The minimum direct gap of H17C20N2ClO4 (P1) as a function of the pressure

This section asks which pressure gives H17C20N2ClO4 (P1) a minimum direct gap of 4.13 eV, within 0.01 eV. Each run is an HSE06+D3(BJ) calculation in VASP. The structures used here come from a prior relaxation with rVV10. The calculations are limited to a fixed set of settings, namely 0, 1.5, 3 and 4.5 GPa.

We start at 3 GPa, which gives 3.92 eV. The value is below the target. One run alone cannot tell us the direction, so we try 0 GPa next and obtain 4.13 eV. With the result inside the tolerance around the target of 4.13 eV, the search is complete.